To find the biaxial strain in the (100) plane at which MnCo6Pt (P4/mmm) has a density of 11.567 g/cm³ (within 0.020 g/cm³), calculations were run with PBEsol using VASP. Calculations exist at -0.75, 0, +0.75 and +1.5 %. Settings in between were not run.

The search starts at +0.75 %, where the result is 11.363 g/cm³.

We know that stretching a crystal usually lowers its density. With the value so far too low, the next run is placed at -0.75 %. It gives 11.571 g/cm³.

That lies close enough to the target of 11.567 g/cm³, so no further runs are needed.